**Finding a target band gap among crystals that contain gallium**

Goal: a band gap of 1.74 eV, to within 0.09 eV. The candidates are 11 crystals that contain gallium. optB88-vdW calculations in SIESTA are run for one at a time. The geometry was not relaxed here. That step used PBE beforehand. Known beforehand is the mean atomic mass of each candidate:

```json
[
  {"candidate": "ScGaIn2O6", "structure": "R3", "mean atomic mass (u)": 44.03},
  {"candidate": "ScGa2InN4", "structure": "R3m", "mean atomic mass (u)": 44.41},
  {"candidate": "ScGaBN3", "structure": "P3m1", "mean atomic mass (u)": 27.92},
  {"candidate": "InGaZnO4", "structure": "R3m", "mean atomic mass (u)": 44.85},
  {"candidate": "YGa2Pt2", "structure": "I4/mmm", "mean atomic mass (u)": 123.70},
  {"candidate": "Al5GaSb6", "structure": "P31m", "mean atomic mass (u)": 77.93},
  {"candidate": "AlGa5P6", "structure": "Pm", "mean atomic mass (u)": 46.79},
  {"candidate": "BaGa2As2", "structure": "P2_1/c", "mean atomic mass (u)": 85.32},
  {"candidate": "Ga3InO6", "structure": "R3", "mean atomic mass (u)": 42.00},
  {"candidate": "Al2GaP3", "structure": "Cc", "mean atomic mass (u)": 36.10},
  {"candidate": "AlGa2SbAs2", "structure": "P3m1", "mean atomic mass (u)": 73.01}
]
```

We can use a trend here. Earlier results for crystals that contain gallium show that the band gap is mostly smaller where the mean atomic mass is higher. This points to the next candidate.

Candidate one is AlGa5P6. Its calculated band gap is 1.59 eV.

This falls short. A lower mean atomic mass should help, so Ga3InO6 is tried. Its mean atomic mass is 42.00 u, its result 1.73 eV.

It meets the tolerance. This crystal is the answer, found after two runs.